## Searching crystals that contain indium for a chosen estimated Vickers hardness

We search 13 crystals that contain indium for an estimated Vickers hardness of 7.97 GPa, within 0.06 GPa. Candidates are calculated one by one with PET-MAD-S 1.6 in UPET.

From earlier calculations, the candidates have these bulk moduli:

| candidate | structure | bulk modulus (GPa) |
|---|---|---|
| Al7Ga2InSb6As4 | Pm | 55.84 |
| In4SbAs2P | R3m | 54.05 |
| InN | zinc blende | 138.55 |
| Al5InSb6 | Pmm2 | 49.36 |
| AlGaInSb2P | C222_1 | 54.28 |
| GaIn3P4 | Pm | 67.73 |
| Al2In8Sb3AsP6 | Pm | 57.90 |
| GaIn3SbP3 | R3m | 60.64 |
| In5Sb2As2P | R3m | 51.04 |
| AlInSbP | Pm | 57.33 |
| AlInSbAs | P3m1 | 53.44 |
| GaIn5SbAs5 | P3m1 | 54.15 |
| Al2In4As5P | P3m1 | 62.43 |

A guide for crystals that contain indium: when the bulk modulus is higher, the estimated Vickers hardness is mostly higher. Earlier results show this.

1. First comes In5Sb2As2P, with a result of 3.53 GPa.
2. The value is too low. Next comes InN, whose bulk modulus is higher, at 138.55 GPa. It gives 8.00 GPa.

This crystal fits. No further candidate is needed.